This section searches for the biaxial strain in the (001) plane at which TiTaSi2Ge2 (F222) has a mean nearest-neighbour distance of 2.6250 Å, within 0.0006 Å. The runs use MACE-MPA-0 in MACE. At present, the runs are limited to -1.6, -0.8, 0, +0.8 and +1.6 %.

A first calculation at 0 % yields 2.6220 Å. The value is below the target. With only one run, the direction is not yet known, so +0.8 % is tried next and gives 2.6191 Å. A straight line through the last two runs reaches the target at about -0.83 %. The nearest available setting is -0.8 %, which gives 2.6250 Å. With the target of 2.6250 Å met within the tolerance, the search ends.

Below is a record of each run described so far, listed in the order in which it was carried out.

| strain (%) | mean nearest-neighbour distance (Å) |
|---|---|
| 0 | 2.6220 |
| 0.8 | 2.6191 |
| -0.8 | 2.6250 |